**Mean nearest-neighbour distance among crystals that contain indium**

The question addressed here is which of 11 crystals that contain indium has a mean nearest-neighbour distance of 2.978 Å, within 0.030 Å. The mean nearest-neighbour distance is calculated for one candidate at a time with PBE+D3 in Quantum ESPRESSO 7.5.

The candidates and their known values of the mean atomic mass are presented in the following table.

```
candidate      structure  mean atomic mass (u)
InAlN2              P3m1                 42.45
CsRbInAgBr6        F-43m                 92.05
Al3GaIn2N6          P31m                 38.70
In4Se3S             P3m1                 91.03
ZnIn2O4           spinel                 51.29
InP          zinc blende                 72.90
AlGaInP3            P3m1                 50.74
AlInP2               R3m                 50.94
GaIn2P3             Imm2                 65.38
InN          zinc blende                 64.41
In2CdO4           spinel                 58.01
```

Prior results for crystals that contain indium suggest that the mean nearest-neighbour distance is mostly larger where the mean atomic mass is higher, and the search makes use of this relation. The first calculation concerns AlGaInP3 and yields a mean nearest-neighbour distance of 2.393 Å. Since the value falls short of the target, the search turns to a crystal with a higher mean atomic mass, namely In4Se3S (91.03 u). The result is 2.633 Å. Because this value is below the target, the next calculation concerns CsRbInAgBr6, whose mean atomic mass is higher, at 92.05 u. It returns 2.963 Å. This crystal thus satisfies the condition of the search, which ends here.